At which pressure does SnSb (P6/mmm) attain a volume per atom of 27.36 Å³, within 0.10 Å³? r2SCAN calculations in VASP address this. Within this study, simulations are restricted to 0, 1.5, 3 and 6 GPa.

Starting from 0 GPa, the result is 28.15 Å³. Because pressure lowers the volume per atom, a result that is too high points to 3 GPa as the next setting. This run gives 26.79 Å³. From a straight line through the two latest results, the target lies near 1.7 GPa. We use 1.5 GPa, the closest setting, and obtain 27.42 Å³. This value is within the tolerance, and the search stops here after three runs.